Finding the share of In replaced by Ga at which ScIn3O6 (R3) reaches a target formation energy

At which share of In replaced by Ga does the formation energy of ScIn3O6 (R3) reach -2.0750 eV/atom, within 0.0100 eV/atom? We answer this with PBEsol calculations in CP2K. In this exercise, calculations are limited to 0, 33.3, 66.7 and 100 %.

The first run, at 66.7 %, gives -2.2098 eV/atom. Too low so far. Since one run says nothing about the direction, we add a run at 0 %. It gives -2.0749 eV/atom. That meets the target of -2.0750 eV/atom within the tolerance, and the search ends.